The question here is at which biaxial strain in the (110) plane the in-plane stress of Ti (fcc) reaches -5.06 GPa, within 0.50 GPa. I answered it with PBE calculations in VASP. We were limited to runs at -3, -1.5, +1.5 and +3 %.

The first run, at +1.5 %, gives 2.61 GPa. So far the result is too high. Since more stretching needs more tensile stress, the next setting should be -1.5 %. The run with -1.5 % gives -2.66 GPa. Following a straight line through the last two points, the target lies near -2.9 %. The next run is therefore at -3 %. It gives -5.28 GPa. The result matches -5.06 GPa within the tolerance. So the search stops after three runs.